The pressure required for the density of AlGaCO (R3m) to reach 4.53 g/cm³, within a tolerance of 0.03 g/cm³, is located by a series of PBEsol runs in the unnamed plane-wave code. Runs could be performed at 0, 5, 10 and 20 GPa only.

An initial run at 0 GPa yields 4.34 g/cm³.

The current value was too low. Given that pressure raises the density, a run at 5 GPa was carried out, and 4.51 g/cm³ was found.

This result is within the tolerance, so the search was concluded.